The task is to find a crystal with a Fermi velocity of 6.2 ×10⁵ m/s, within 0.1 ×10⁵ m/s, among 12 crystals that contain calcium. The Fermi velocity of each candidate is computed separately with LDA in GPAW 26.7.0. Structural relaxation was carried out separately, with PBEsol, prior to these calculations.

The candidates and their known mean atomic masses:

```
candidate          mean atomic mass (u)
CaLiSn2 (F-43m)                    71.1
CaSi2 (R-3m)                       32.1
Ca2P (R-3m)                        37.0
CaSi2 (CdI2 type)                  32.1
Ca2N (R-3m)                        31.4
CaLiGa2 (F-43m)                    46.6
Ca2CoAg (P4/mmm)                   61.7
CaLiIn2 (F-43m)                    69.2
CaLiPb2 (F-43m)                   115.4
NaCaO2 (P4/mmm)                    23.8
CaLiTl2 (F-43m)                   113.9
CaCd (R-3m)                        76.2
```

Among crystals that contain calcium, a higher mean atomic mass mostly goes with a higher Fermi velocity, according to earlier results. The search uses this rule.

The first run concerns CaLiTl2 and gives 6.0 ×10⁵ m/s. The result falls short of the target. We therefore choose CaLiPb2, whose mean atomic mass is higher (115.4 u), and obtain 6.1 ×10⁵ m/s. The condition is satisfied, and the search is complete after two runs.